Finding the share of Hf replaced by Zr that gives Hf2S (P6_3/mmc) the mean nearest-neighbour distance we want

We want the share of Hf replaced by Zr at which the mean nearest-neighbour distance of Hf2S (P6_3/mmc) reaches 2.600 Å, within 0.001 Å, and we find it with PBEsol calculations in VASP 6.6.1. The runs are limited to 0, 37.5, 50, 87.5 and 100 %, and nothing in between.

Running first at 87.5 %, we get 2.610 Å. That is too high, and one run doesn't tell us which way to go, so we try 37.5 % next, which gives 2.597 Å. A straight line through our last two results says about 49 %. We pick 50 %, the setting nearest to it, and get 2.600 Å. The run at 50 % gives 2.600 Å, and that meets the target.